The question was which pressure brings the lattice parameter c of HfCo2Si2 (I4/mmm) to 9.4931 Å, give or take 0.0040 Å. I answered it with PBEsol runs in VASP 6.6.1. We can only run it at 0, 2, 4 and 6 GPa.

I started at 0 GPa. That gave 9.5218 Å.

The value is too high. From physics, pressure usually shortens the lattice parameters. So the next run uses 2 GPa. The result is 9.4945 Å. This lies within the tolerance of the target. The search took two runs.